Which of the films with (100) faces that contain oxygen has the wanted electron affinity

We search among 9 films with (100) faces that contain oxygen for one with an electron affinity of 1.60 eV within 0.20 eV, computing one candidate after the other with PW91 in SIESTA. A relaxation with PBEsol provides the crystal structures used here.

From earlier calculations we already know the band gap of every candidate. The table collects these values.

| candidate | crystal structure | film | band gap (eV) |
|---|---|---|---|
| LaTaSi2O8(100) | I-4m2 | 6.9 Å | 3.16 |
| MgZnO2(100) | Pmn2_1 | 9.8 Å | 2.27 |
| ZrO2(100) | P4_2/nmc | 9.0 Å | 3.00 |
| VSnO4(100) | Cmmm | 6.5 Å | 0.49 |
| SrZrO3(100) | Pnma | 8.7 Å | 3.56 |
| HfO2(100) | – | 7 Å, O at the surface | 3.73 |
| HfSnO4(100) | Cmmm | 6.8 Å | 1.77 |
| In2O3(100) | C2/m | 11.6 Å | 0.77 |
| Sr2ZrHfO6(100) | I4/m | 8.6 Å | 3.84 |

Among films with (100) faces that contain oxygen, a larger band gap mostly goes with a smaller electron affinity, according to earlier results. This guides our choice of candidates.

A first calculation for LaTaSi2O8(100) yields 4.04 eV. The value lies above the target, so the next candidate has a larger band gap: Sr2ZrHfO6(100) at 3.84 eV, giving 1.74 eV. This meets the target 1.60 eV, so this crystal is the one we look for. The search ends after two runs.